We look for the pressure that brings the band gap of Na6AsPO8 (P23) to 3.809 eV, allowing a tolerance of 0.020 eV. The calculations use PBEsol in VASP 6.6.1. Since calculations could be done at 0, 2.5, 5 and 7.5 GPa only, the question must be answered among these values.

The first run, at 0 GPa, gives 3.337 eV.

The first run used a setting at the end of the available range, and its result was too low. Only settings on one side therefore remain, and the next to try is 5 GPa, which gives 3.667 eV.

A linear estimate based on the last two results gives about 7.2 GPa. The closest setting available is 7.5 GPa, and there the result is 3.800 eV.

The result is therefore acceptable and no further runs are needed.